Runs with PET-OMat-S in UPET 0.3.1 are to find the biaxial strain in the (0001) plane at which the volume per atom of ZnRuP2 (R3m) is 19.193 Å³, within 0.010 Å³. Choice of setting is restricted to 0, +0.8, +1.6 and +2.4 %.

At 0 % the result is 19.108 Å³. The value is too low. Since stretching a crystal usually gives it more volume, the next setting is +0.8 %, which gives 19.189 Å³. The target of 19.193 Å³ is met within tolerance, so the search stops here.